This entry documents a search for the strain along [0001] under uniaxial stress at which NbB2 (P6/mmm) attains a volume per atom of 9.30 Å³ (tolerance 0.01 Å³), using SevenNet-l3i5 in SevenNet. Calculations are available only at the following settings: -2, -1, 0, +1 and +2 %.

The search begins at +2 %, where the result is 9.46 Å³. As stretching a crystal usually gives it more volume, and the value obtained so far was too high, the search continued with 0 %. The result was 9.38 Å³.

From the last two points, a linear estimate puts the target at roughly -2.0 %. The nearest setting is -2 %, where the result is 9.30 Å³. As the result falls within the tolerance, the search is complete.